## Which crystal to pick among films with (111) faces for a target surface energy

The goal here is to find, among 12 films with (111) faces, one with a surface energy of 0.908 J/m², within 0.040 J/m². Candidates were calculated one after another with EAM in LAMMPS.

Earlier calculations give the following values of mean nearest-neighbour distance for the candidates.

| candidate | crystal structure | film | mean nearest-neighbour distance (Å) |
|---|---|---|---|
| Au(111) | fcc | 14.2 Å | 2.8025 |
| Ag3Pd(111) | Cu3Au type | 9.4 Å | 2.7829 |
| Fe3Ni(111) | Cu3Au type | 8.0 Å | 2.4462 |
| Nb(111) | bcc | 6.7 Å | 2.6882 |
| Al3Ni(111) | Cu3Au type | 11.1 Å | 2.6293 |
| PdPt3(111) | Cu3Au type | 9.1 Å | 2.6879 |
| TaAg3(111) | Cu3Au type | 4.8 Å | 2.7038 |
| Fe3Pd(111) | Cu3Au type | 6.5 Å | 2.5715 |
| AuPt3(111) | Cu3Au type | 11.6 Å | 2.7191 |
| AgAu3(111) | Cu3Au type | 7.0 Å | 2.8024 |
| Ag3Au(111) | Cu3Au type | 9.4 Å | 2.8115 |
| NiCu3(111) | Cu3Au type | 6.1 Å | 2.5212 |

For films with (111) faces, previous calculations suggest a simple rule: where the mean nearest-neighbour distance is larger, the surface energy is mostly lower. The next candidate is picked accordingly.

First in line is NiCu3(111). Its surface energy is 1.540 J/m². That is too high, so a crystal with a larger mean nearest-neighbour distance comes next: PdPt3(111), with a mean nearest-neighbour distance of 2.6879 Å. It gives 2.017 J/m². Contrary to the rule of thumb, PdPt3(111) took the value further from the target. The mean nearest-neighbour distance is evidently not the only factor, so the search carries on. Since the value is too high, the next candidate should have a larger mean nearest-neighbour distance. That is Ag3Au(111), at 2.8115 Å, and it yields 0.935 J/m². This crystal is the one we were looking for, so the search stops here.